The aim is to find which of 11 crystals of the CsCl type has a Young's modulus of 249.8 GPa to within 8.0 GPa. Candidates are taken one at a time and calculated with optB88-vdW in CP2K. The table below gives the mean nearest-neighbour distance for each candidate, taken from earlier calculations.

```
candidate  mean nearest-neighbour distance (Å)
LaAg                                    3.3252
YIn                                     3.2557
YZn                                     3.0914
WMo                                     2.7449
AlRu                                    2.6019
YAg                                     3.1472
RuSi                                    2.5558
YAl                                     3.1234
InNi                                    2.7396
ScAg                                    2.9728
HfRu                                    2.8024
```

In crystals of the CsCl type, as earlier results show, the Young's modulus mostly decreases as the mean nearest-neighbour distance becomes larger. This served as our guide in the search.

We start with WMo, which gives 344.2 GPa. Too high, so we move to a larger mean nearest-neighbour distance. The candidate ScAg has 2.9728 Å and gives 83.6 GPa. A straight-line estimate through the latest two results gives a mean nearest-neighbour distance of about 2.8275 Å. Of the candidates not yet calculated, HfRu lies nearest, at 2.8024 Å, and yields 249.4 GPa. That matches the target of 249.8 GPa, and the search stops after three runs.